At which biaxial strain in the (100) plane does the mean nearest-neighbour distance of Hf3TiN4 (P2_1/m) reach 2.229 Å, within 0.004 Å? Calculations with PET-OMat-S in UPET answer this. Calculations are available only at the following settings: -2.4, -1.2, 0, +1.2 and +2.4 %.

Starting at 0 %, the run gives 2.197 Å. The value so far is too low. Since stretching a crystal usually moves its atoms apart, the next run moves to +2.4 %, which gives 2.229 Å. Here the result meets the tolerance, and the search ends.